On the choice of biaxial strain in the (001) plane that gives Mo4Te7S (Cm) a desired density

This section follows a search for the biaxial strain in the (001) plane that gives Mo4Te7S (Cm) a density of 7.39 g/cm³, within 0.04 g/cm³, the density being calculated with rev-vdW-DF2 in VASP. Runs are possible at no settings other than -3, -1.5, 0, +1.5 and +3 %, so the question can be answered only to within the spacing of this set.

The first run, at +3 %, gives 7.06 g/cm³. It is known that stretching a crystal usually lowers its density. With the current value too low, this fixes the side on which the search must continue, and the run with 0 % returned 7.40 g/cm³.

The result falls within the tolerance of the target, and the search is complete after two runs. An interpolation between the runs places the point of exactly 7.39 g/cm³ at about +0.09 %.